At which biaxial strain in the (0001) plane does the density of InN (wurtzite) reach 6.48 g/cm³, give or take 0.01 g/cm³? Calculations with PET-OMat-S in UPET can answer that. Only 0, +0.75, +1.5 and +2.25 % are available as settings for the runs.

A first calculation at 0 % yields 6.65 g/cm³. With the current value too high, we can use a simple physical fact. Stretching a crystal usually lowers its density. Following this, the search moves to +0.75 % and obtains 6.59 g/cm³.

The linear estimate from the last two runs is about +2.12 %. The nearest setting to that is +2.25 %, and the run there gives 6.46 g/cm³. The target sits between what +0.75 % and +2.25 % gave, so the next run goes in between, at +1.5 %, and yields 6.52 g/cm³. The target of 6.48 g/cm³ turns out to lie in a gap between two neighbouring settings, +1.5 % and +2.25 %. Neither result is within the tolerance, so no setting qualifies. The closer one is +2.25 %, with 6.46 g/cm³, and a straight-line estimate between them places the target at about +2.00 %.